The question is which of these 14 crystals with the cubic perovskite structure has a Debye temperature of 634.98 K, within 20.00 K. The Debye temperature is calculated with PBEsol in Quantum ESPRESSO 7.5, one candidate at a time.

The table below gives the known mean atomic mass of each candidate.

```
candidate	mean atomic mass (u)
SrHfO3	63
NaNbO3	33
SrHfSe3	101
KMgF3	24
CsPbCl3	89
LiZnF3	26
BaNaF3	43
CaWO3	54
SrZrO3	45
CsSrH3	45
SrMoO3	46
RbCaF3	37
CaTiO3	27
KCoF3	31
```

Earlier results for crystals with the cubic perovskite structure show that those with a higher mean atomic mass mostly have a lower Debye temperature. That guides the choice of the next candidate. I started with NaNbO3 and got a Debye temperature of 709.46 K. To bring the value down, the next candidate has a higher mean atomic mass: BaNaF3 (43 u). The result is 348.53 K. A linear estimate from the last two points places the target near a mean atomic mass of 35 u. The nearest candidate left is RbCaF3 (37 u), which gives 364.28 K. The closest we got was 709.46 K for NaNbO3. Based on the computed values and the rule the search followed, the mean atomic mass we are looking for should lie between 33 u and 37 u. There is no untried candidate in that range, so the search stops here.